This section searches for the biaxial strain in the (100) plane that gives HfTaSe4 (P2/m) a density of 8.087 g/cm³, within 0.030 g/cm³, using PBE+D3(BJ) in the unnamed plane-wave code. The workflow can run calculations only at -2.4, -1.2, 0, +1.2 and +2.4 %.

The search begins with a run at -2.4 %, which gives 8.670 g/cm³. The current value is too high. Since stretching a crystal usually lowers its density, the next setting has to lie on the side that corrects this, which is -1.2 %. It gives 8.502 g/cm³.

We moved in the right direction but are not there yet. Going further, to +1.2 %, gives 8.182 g/cm³. Fitting a straight line to the last two runs places the target at about +1.9 %. We take +2.4 %, the nearest available setting, which yields 8.032 g/cm³. At this point the search has run out of settings to try. The results for +1.2 % and +2.4 %, which sit next to each other, lie on either side of 8.087 g/cm³, but both fall outside the tolerance. We report +2.4 % as the closest, with 8.032 g/cm³, and note that linear interpolation would place the target near +2.0 %.